Calculations with PBE in VASP were used to determine the biaxial strain in the (001) plane at which the strain normal to the plane of BaTiO3 (cubic perovskite) reaches 0.9 %, within 0.2 %. No settings other than -2, -1, +1 and +2 % were considered in the calculations.

The value obtained in the first run, at +1 %, is -0.7 %.
The next run used -1 %, which gave 0.8 %. This setting was chosen on the side indicated by physics, since a crystal that is stretched in a plane usually gets thinner across it and the preceding value was too low.
This value lies within the tolerance, so the search was concluded after two runs.